The aim is to find, among 13 crystals that contain silicon, one with a minimum direct gap of 5.97 eV, to within 0.20 eV. The minimum direct gap is calculated with G0W0@PBEsol in VASP, one candidate at a time. Before the calculations, the structures were relaxed using PBEsol. The mean atomic mass of each candidate is already known and is listed below.

```
candidate              mean atomic mass (u)
TiPtSi (half-Heusler)                 90.34
TiSiO4 (F-43m)                        23.32
SiGe (Pmma)                           50.36
ZrPtSi (half-Heusler)                104.80
SiGe2SnO8 (P2/m)                      35.00
ZrSiO4 (P-4m2)                        30.55
Si2SnO6 (C2)                          30.10
SiO2 (Fd-3m)                          20.03
SiGeO4 (Cmmm)                         27.45
SiGeN2O (P2_1)                        28.95
ZrSiO4 (Cmmm)                         30.55
HfSi3O8 (Cmmm)                        32.56
HfSi5C6 (P3m1)                        32.58
```

Among crystals that contain silicon, a higher mean atomic mass has mostly gone with a smaller minimum direct gap in earlier results. The choice follows this.

Starting with HfSi3O8, the calculated minimum direct gap is 5.60 eV.

Below target. Next is SiGeN2O, whose mean atomic mass is lower, at 28.95 u. It returns 5.83 eV.

The result is close enough to the target, and the search among crystals stops here.